At which strain along [0001] under uniaxial stress does the density of Al2O3 (R3m) reach 3.75 g/cm³, to within 0.01 g/cm³? We answer this with PBEsol calculations in VASP. We can run the calculations at -2.4, -1.2, 0, +1.2 and +2.4 %, and at no other settings.

Starting at +2.4 %, we get 3.66 g/cm³.

The current result is too low. We know that stretching a crystal usually lowers its density, so we move to +1.2 %, and the value there is 3.69 g/cm³.

A straight line through the two latest results hits the target at about -1.2 %. The closest setting is -1.2 %, with a result of 3.75 g/cm³.

The result lies within the tolerance, and the search is done after three runs.